We search for the biaxial strain in the (001) plane that brings the in-plane stress of Ti2N (rutile) to −2.9 GPa within 0.3 GPa, using GFN1-xTB in tblite. The available runs cover -1, -0.5, +0.5 and +1 % and no settings in between.

We start at −0.5 % and obtain −1.3 GPa. The current result is too high, and more stretching needs more tensile stress. The search therefore tries −1 % next and obtains −2.7 GPa. This is close enough to −2.9 GPa to meet the tolerance, so no further runs follow.